This entry tracks a search over biaxial strain in the (001) plane for ZrTi2CrC4 (C2/m). The target is a volume per atom of 10.66 Å³ within 0.01 Å³, and each run uses PET-OMat-S in UPET. Runs can be done at -1, -0.5, 0, +0.5 and +1 % only.

The search starts at 0 %, which gives 10.52 Å³.

With the value too low and the fact that stretching a crystal usually gives it more volume, +1 % is the next setting to run. It yields 10.66 Å³.

This meets the tolerance. Search finished.